### Finding a crystal with the wanted bulk modulus among crystals of space group P-3m1

Which of these 13 crystals of space group P-3m1 has a bulk modulus of 53 GPa, within 8 GPa? I calculated the bulk modulus with PET-MAD-S 1.6+D3(BJ) in UPET 0.3.1, one candidate at a time. For each candidate, the mean nearest-neighbour distance from earlier calculations is as follows.

```
candidate  mean nearest-neighbour distance (Å)
YSc2F9                                  2.0229
LiSbS2                                  2.6968
Sc2AlN3                                 2.1449
Ca2NF                                   2.4260
Ga4Te3Se                                2.5223
Pt3SnS8                                 2.4045
HfSnSe2S2                               2.6183
YSc2N3                                  2.2881
ZrSn3Se8                                2.7044
ZrHfSe4                                 2.6760
Sc2InN3                                 2.2467
MgZn3I8                                 2.8465
Sc2GaN3                                 2.1789
```

For crystals of space group P-3m1, earlier results point to a pattern: a larger mean nearest-neighbour distance usually comes with a lower bulk modulus. That is what I went by here. The search starts at YSc2F9, whose bulk modulus is 90 GPa. Since the result is above the target, I picked Sc2AlN3, with a larger mean nearest-neighbour distance of 2.1449 Å. Its result is 222 GPa. Sc2AlN3 did not follow the rule of thumb and moved away from the target, so mean nearest-neighbour distance alone does not decide it. The search goes on. To bring the value down I chose LiSbS2, with a larger mean nearest-neighbour distance (2.6968 Å). It gives 48 GPa. LiSbS2, at 48 GPa, meets the target.